We are given 15 crystals of space group C2/m that contain nitrogen and need one with a density of 2.422 g/cm³, to within 0.300 g/cm³. Candidates are calculated one by one using r2SCAN+D3(BJ) in the unnamed code. The candidates, with their known mean atomic mass, are:

```
candidate   mean atomic mass (u)
Lu3InN4                     87.0
Al2Ga3InN6                  38.5
ScInN2                      46.9
YIn4N5                      61.8
Sc4InN5                     36.5
AlGa3In2N6                  45.8
YAl4N5                      26.7
Zr3TiNb2N6                  49.3
YGa4N5                      43.8
H4C9SN2                     10.8
H4SeC9N2                    13.7
H4C9N2O                      9.8
TeH4C9N2                    16.7
Sc4AlGaN6                   30.0
Y3Sc4N7                     38.9
```

Here we rely on earlier results for crystals of space group C2/m that contain nitrogen, in which a higher mean atomic mass mostly goes together with a higher density. We begin with H4C9SN2 and obtain 1.698 g/cm³. Too low, then. Next is TeH4C9N2, whose mean atomic mass of 16.7 u is higher, and it yields 2.559 g/cm³. With this crystal the search ends after two runs.